Among 14 crystals of space group C2, the aim is a mean nearest-neighbour distance of 1.807 Å within 0.040 Å. Candidates are calculated one after another with SevenNet-l3i5 in SevenNet 0.13.0.

The mean atomic mass, already known, is listed for each candidate below.

```json
[
  {"candidate": "YScTa2O8", "mean atomic mass (u)": 51.98},
  {"candidate": "HfSi5Ge6", "mean atomic mass (u)": 62.89},
  {"candidate": "Ga2CuAgTe2S2", "mean atomic mass (u)": 78.77},
  {"candidate": "HfAg4SnPb2Se8", "mean atomic mass (u)": 110.93},
  {"candidate": "GeSnO4", "mean atomic mass (u)": 42.56},
  {"candidate": "Ti2Si3Ge", "mean atomic mass (u)": 42.10},
  {"candidate": "B3SbO6", "mean atomic mass (u)": 25.02},
  {"candidate": "TiSiO4", "mean atomic mass (u)": 23.32},
  {"candidate": "YAlSi2O7", "mean atomic mass (u)": 25.82},
  {"candidate": "Al3Ga2Sb5", "mean atomic mass (u)": 82.92},
  {"candidate": "Si3Ge3N8", "mean atomic mass (u)": 29.59},
  {"candidate": "Ni3Sb2PCl", "mean atomic mass (u)": 69.43},
  {"candidate": "AlAgTeS", "mean atomic mass (u)": 73.63},
  {"candidate": "Al2GaInSb2As2", "mean atomic mass (u)": 78.98}
]
```

Earlier results for crystals of space group C2 show that those with a higher mean atomic mass mostly also have a larger mean nearest-neighbour distance. This guides the choice of candidates.

The search begins with HfSi5Ge6, which gives 2.428 Å. For TiSiO4, chosen for its lower mean atomic mass of 23.32 u after a result that was too high, the calculation gives 1.706 Å. According to a straight line through the last two results, the target corresponds to a mean atomic mass near 28.86 u. Si3Ge3N8, whose mean atomic mass of 29.59 u is closest among those left, yields 1.773 Å. This is the crystal that was looked for, and the search ends here.